This report tracks a search: we vary the biaxial strain in the (0001) plane for In2Te3 (R-3m) until its volume per atom reaches 30.639 Å³ within 0.050 Å³, calculating with PBE+D3(BJ) in VASP 6.6.1. At present the workflow accepts just the settings -1.2, 0, +1.2 and +2.4 %.

We begin with a run at 0 %, which gives 29.979 Å³. The result so far is too low. Since stretching a crystal usually gives it more volume, the search moves to +1.2 %, which gives 30.304 Å³. The last two runs define a straight line that meets the target at roughly +2.4 %. We take +2.4 %, the nearest available setting, and obtain 30.615 Å³. This falls within the tolerance, which completes the search in three runs.

The table below lists all runs described above, in the order in which we made them.

```
strain (%)  volume per atom (Å³)
0                         29.979
1.2                       30.304
2.4                       30.615
```